The question considered is which thickness of a film with (001) faces brings the mean nearest-neighbour distance of CaSe (rock salt) to 2.937 Å, with a tolerance of 0.001 Å. It is answered by PET-MAD-S 1.6 calculations in UPET. Calculations are available only at the following settings: 5.9, 8.8, 11.8 and 14.7 Å.

A first calculation at 8.8 Å gives 2.934 Å.

As the result falls short of the target and its dependence is not yet known, a further run is made at 5.9 Å. It gives 2.904 Å.

The last step went the wrong way. A run on the other side, at 11.8 Å, gives 2.937 Å.

The result is close enough to 2.937 Å, so no further runs are needed. The search took three runs.